**Picking out one of the crystals that contain silicon by its band gap**

Target: a band gap of 4.336 eV, within 0.200 eV, among 10 crystals that contain silicon. Each candidate is calculated separately with PBE+D3(BJ) in GPAW. All structures come from an earlier relaxation with PBE. Each candidate's mean atomic mass is already available. The list:

| candidate | structure | mean atomic mass (u) |
|---|---|---|
| In2SiGeO7 | Cm | 40.21 |
| Si2SnO6 | C222 | 30.10 |
| Si3GeC2 | I-4m2 | 30.15 |
| SrAlCdSi2 | P3m1 | 56.64 |
| Cd4SiGeSn2O12 | R-3 | 48.99 |
| SiO2 | P3_221 | 20.03 |
| Si5GeP8 | Pm | 32.92 |
| SiGeO4 | P-3m1 | 27.45 |
| ZnSiO3 | R32 | 28.29 |
| MgSiN2 | Pna2_1 | 20.10 |

Past results on crystals that contain silicon point one way. A higher mean atomic mass usually comes with a smaller band gap, and that helps decide what to try. I started with Si3GeC2, which gives a band gap of 0.000 eV. The result is below the target, so the next candidate should have a lower mean atomic mass. SiO2 has 20.03 u and comes out at 5.781 eV. A straight line through the last two results puts the target at a mean atomic mass of about 22.56 u. Among the remaining candidates, MgSiN2 (Pna2_1) comes nearest, at 20.10 u. It gives 4.017 eV. Nothing found after three runs. The goal was 4.336 eV, and the results point to a mean atomic mass somewhere between 20.03 u and 20.10 u. No candidate left to try sits in that range. The nearest value came from MgSiN2 (Pna2_1), with 4.017 eV.